### Biaxial strain in the (001) plane needed for a given volume per atom in GaAlN2 (Cm)

GaAlN2 (Cm): the biaxial strain in the (001) plane that gives a volume per atom of 10.794 Å³ within 0.030 Å³ is sought. Each run uses SevenNet-l3i5+D3(BJ) in SevenNet. We can compute at -2, -1, 0, +1 and +2 %, and at no setting in between.

First run at 0 % gives 10.940 Å³. Current result: too high. Because stretching a crystal usually gives it more volume, -2 % is the setting to try next. The run gives 10.669 Å³.

Drawing a line through the last two results gives about -1.1 %. At -1 % the result is 10.806 Å³. Close enough to the target of 10.794 Å³. Search finished.